### Searching crystals of space group P-6m2 for a target Fermi velocity

Among 9 crystals of space group P-6m2, we search for a Fermi velocity of 10.871 ×10⁵ m/s, with a tolerance of 0.300 ×10⁵ m/s. The Fermi velocity is calculated for one candidate after another, with PBE in VASP.

The mean atomic mass of each candidate is already known. It is listed below.

\begin{tabular}{lr}
\hline
candidate & mean atomic mass (u) \\
\hline
MgPb3 & 161 \\
ZrRuN2 & 55 \\
HfTaC2 & 96 \\
GaIr2As & 132 \\
AgSn3 & 116 \\
HfWC2 & 97 \\
Cr2SbAs & 75 \\
Nb2SeS & 74 \\
TaCoN2 & 67 \\
\hline
\end{tabular}

I used a trend from earlier results for crystals of space group P-6m2. In these, a higher mean atomic mass mostly comes with a higher Fermi velocity.

First we calculate Nb2SeS. It gives 4.494 ×10⁵ m/s. Since the result is too low, we look for a higher mean atomic mass. GaIr2As has 132 u. Its result is 7.431 ×10⁵ m/s. The value is too low, so the next crystal needs a higher mean atomic mass. We try MgPb3 (161 u) and get 10.693 ×10⁵ m/s. That matches the target of 10.871 ×10⁵ m/s within the tolerance. The search ends with this crystal.